### Finding the pressure that gives Mg2Cd4Te3Se3 (P3m1) a target density

We look for the pressure at which Mg2Cd4Te3Se3 (P3m1) has a density of 5.06 g/cm³, within 0.03 g/cm³, using PBEsol calculations in VASP 6.6.1. Calculations are available only at the following settings: 0, 1.5, 3 and 6 GPa.

We start at 1.5 GPa and obtain 5.21 g/cm³. The value so far is too high. Since pressure raises the density, the next run moves to 0 GPa, which gives 5.05 g/cm³.

Here the result meets the tolerance, and the search ends. The runs, interpolated, give about 0.09 GPa as the setting for exactly 5.06 g/cm³.